Exercise: which of 10 point defects in crystals that contain phosphorus has a change in volume per atom of 2.245 %, within 0.200 %? The change in volume per atom is calculated with PBE+D3(BJ) in CP2K, one candidate at a time. Start with what is known. Earlier calculations give the following distances to the site's neighbours for the candidates.

| candidate | crystal structure | defect | mean distance to neighbours (Å) |
|---|---|---|---|
| In5As2P3 | Cm | 11.1% Sn | 2.758 |
| In4AsP3 | Amm2 | Sn-doped, cell of 32 atoms | 2.752 |
| Ca2P | R-3m | 14.3% O, −1% biaxial strain in the (0001) plane | 2.557 |
| Al3AsP2 | C222 | 12.5% Se | 2.523 |
| AlInAsP | Pmm2 | 25% S, −1.5% biaxial strain in the (001) plane | 2.536 |
| AlInP2 | R3m | 14.3% Sn | 2.647 |
| Al2Ga2PN3 | P3m1 | S-doped, cell of 32 atoms | 2.310 |
| Al3Ga3P2N4 | Cm | 16.7% C | 1.956 |
| Al4PN3 | P3m1 | 8.33% C | 1.939 |
| SnP | P-3m1 | Bi-doped, cell of 36 atoms | 2.753 |

Earlier results for point defects in crystals that contain phosphorus show that those with a larger distance to the site's neighbours mostly have a larger change in volume per atom. We use this to choose the next candidate.

The first candidate is Bi-doped SnP. Its change in volume per atom comes out as 0.774 %. The value falls short of the target. Next is In5As2P3 with 11.1% Sn, with a larger distance to the site's neighbours, namely 2.758 Å. The calculation gives 2.292 %. So this is the crystal we wanted. The search took two runs.